# Formation energy of crystals of space group P3m1 that contain carbon: locating a target value

Task: find, among 15 crystals of space group P3m1 that contain carbon, a crystal whose formation energy is 0.853 eV/atom (tolerance 0.070 eV/atom). Method: PBEsol, program: Quantum ESPRESSO 7.5, one candidate per run. Previous calculations provide the volume per atom of all candidates. They are collected in the following table.

| candidate | volume per atom (Å³) |
|---|---|
| CsRb3CuIrC4 | 25.99 |
| AlWCN | 11.74 |
| TiW3C2N2 | 10.09 |
| Nb3VC2N2 | 10.41 |
| ZrVCN | 10.57 |
| GeSnC | 20.29 |
| Si3Ge4C | 18.74 |
| HfSi5C6 | 11.21 |
| Ti3Nb3Al2C4 | 12.72 |
| TaWC | 12.91 |
| WSi3C4 | 10.93 |
| Ti2TaSi3C6 | 11.72 |
| Nb2W2CN3 | 10.38 |
| RuMoSiC | 11.81 |
| TiVCN | 9.31 |

The choice is guided by earlier results for crystals of space group P3m1 that contain carbon: in these, a larger volume per atom mostly comes with a higher formation energy.

First candidate: TiW3C2N2, with −0.617 eV/atom. The value is below the target. The next candidate, GeSnC, has a larger volume per atom of 20.29 Å³ and yields 1.491 eV/atom. A line through the last two points meets the target at a volume per atom of about 17.20 Å³. Si3Ge4C, with 18.74 Å³, lies closest and yields 0.324 eV/atom. The search ends without a match. From the results so far and the rule that guided the search, the wanted crystal should have a volume per atom between 18.74 Å³ and 20.29 Å³, but none of the untried candidates falls in that interval. The closest result was that of Si3Ge4C, at 0.324 eV/atom.